At which biaxial strain in the (010) plane does the minimum direct gap of AlGa5N6 (Cm) reach 1.795 eV, within 0.020 eV? Calculations with PBEsol in Quantum ESPRESSO are used to find out. The accessible settings are limited to 0, +0.8, +1.6 and +2.4 %.

A first calculation at +0.8 % yields 1.938 eV. A second point is needed, as the first is too high and says nothing about the trend. At +2.4 % the value is 1.660 eV.

A linear estimate from the last two results puts the target near +1.62 %. The closest setting available, +1.6 %, gives 1.801 eV. This is within the tolerance, and the search ends.